Biaxial strain in the (111) plane as a control on the maximum atomic spin moment of MnCo (CsCl type)

Calculations with SCAN in VASP are used to determine the biaxial strain in the (111) plane at which MnCo (CsCl type) has a maximum atomic spin moment of 3.098 μB, to within 0.008 μB. No settings other than -3, -1.5, 0, +1.5 and +3 % were considered in the runs.

Starting at 0 %, the result is 3.055 μB. This is too low, and a single run does not show which way to go, so a second run is made at +3 %. It gives 3.147 μB.

A straight line through the last two runs reaches the target at about +1.4 %. The nearest available setting is +1.5 %, which gives 3.100 μB. With the result now inside the tolerance, the search ends. It required three runs in all.

The following table summarizes each of the runs described above, in order of execution.

```
strain (%),max. spin moment of an atom (μB)
0,3.055
3,3.147
1.5,3.100
```